The aim was to find the share of Si replaced by Pb at which the volume per atom of LaZn3Si2 (P6/mmm) reached 17.77 Å³, within 0.30 Å³. This was answered with PBEsol calculations in VASP 6.6.1. No runs were possible between or beyond the listed settings, which were 0, 25, 50, 75 and 100 %.

The run at 100 % came first and gave 23.41 Å³. After the first run at an extreme setting gave a value that was too high, the search was limited to settings on one side. The result for 75 % was 21.96 Å³. A linear estimate from the last two runs put the target at about 3 %. The run was made at 0 %, the nearest available, and gave 17.63 Å³. This was within the tolerance, and the search ended after three runs.